This search covers 11 crystals that contain phosphorus. The target is a transverse speed of sound of 4.931 km/s, within 0.090 km/s, calculated with LDA in Quantum ESPRESSO 7.5 for one candidate at a time. Values of mean nearest-neighbour distance from prior calculations are available for all candidates:

```
candidate,mean nearest-neighbour distance (Å)
Ca2PI (R-3m),2.91
OsP2 (Pnnm),2.27
Al4AsP3 (P-43m),2.37
Al3As2P (Imm2),2.38
LaP (rock salt),2.97
K2Mg2SbP (Imma),2.91
GaB2P3 (P3m1),2.00
Y4As3P (Pm-3m),2.83
Al4P3N (P-43m),2.10
TaP (rock salt),2.49
In3AsP2 (I-4m2),2.54
```

For crystals that contain phosphorus, previous results indicate that the transverse speed of sound is mostly lower where the mean nearest-neighbour distance is larger. Candidates are chosen accordingly.

The calculation for In3AsP2, the first candidate, gives a transverse speed of sound of 2.472 km/s. The result falls short of the target, so the search turns to a smaller mean nearest-neighbour distance. With GaB2P3, whose mean nearest-neighbour distance is 2.00 Å, the value is 4.870 km/s. This crystal is the one sought, and the search ends here.